This problem asks for the biaxial strain in the (001) plane that brings the mean nearest-neighbour distance of Mg2AlAgSe4 (I-42m) to 2.4682 Å, within 0.0007 Å. Each run is a HISS calculation in the unnamed plane-wave code. Runs are possible at 0, +0.8, +1.6 and +2.4 %, and at no intermediate or other setting.

Starting at 0 %, the calculation gives 2.4667 Å.
It is known that stretching a crystal usually moves its atoms apart. As the value so far is too low, the next setting lies on the side this indicates, and the run at +1.6 % gives 2.4739 Å.
Since the results at 0 % and +1.6 % enclose the target, +0.8 % is chosen next, between the two. The result is 2.4703 Å.
The search ends without a setting that reaches 2.4682 Å within the tolerance. Between the neighbouring settings 0 % and +0.8 % the target is crossed, but neither result is close enough. Of the two, 0 % comes closest with 2.4667 Å. Interpolating linearly gives about +0.33 %.